Target: a maximum zone-centre vibration frequency of 436.2 cm⁻¹ for SiS2 (CdI2 type), within 5.0 cm⁻¹. Setting: share of S replaced by Se. Method: rVV10 in VASP. Calculations are available only at 0, 25, 50, 87.5 and 100 %.

Run one uses 25 % and gives 513.7 cm⁻¹. This is too high. One run does not show which way to go. A second run at 50 % gives 486.8 cm⁻¹. A straight line through the last two points meets the target near 97 %. We take 100 %, the nearest setting, which gives 432.9 cm⁻¹. The target is reached within the tolerance. In total, three runs were made.